### Choice of the biaxial strain in its plane for a prescribed minimum optical phonon frequency of ZrPtSe2S2 (single layer)

We determine the biaxial strain in its plane at which the minimum optical phonon frequency of ZrPtSe2S2 (single layer) reaches 62 cm⁻¹ within 1 cm⁻¹, using PET-OMat-S calculations in UPET 0.3.1. Calculations are available only at the following settings: -0.75, 0, +0.75 and +1.5 %.

The search starts at 0 %, giving 58 cm⁻¹. The result is below the target. A single run does not indicate the direction, so -0.75 % is tested next, giving 62 cm⁻¹. This meets the target of 62 cm⁻¹ within tolerance, and the search stops.